## In search of the right biaxial strain in the (10-10) plane: the minimum direct gap of ScGa2InO6 (P-3m1)

The aim here is to find the biaxial strain in the (10-10) plane at which ScGa2InO6 (P-3m1) attains a minimum direct gap of 2.100 eV, to within 0.010 eV. The answer comes from calculations with PBE, run in CP2K. Calculations are available only at the following settings: -3, -2, -1 and 0 %.

At 0 %, the starting point, the calculation returns 2.021 eV.

With the extreme setting of the first run giving too low a result, every remaining candidate lay on a single side of it. Of these, −1 % was tried next, and the calculation returned 2.103 eV.

The result falls within the tolerance, which concludes the search.

Between the runs, the value should pass through exactly 2.100 eV at approximately −0.96 %.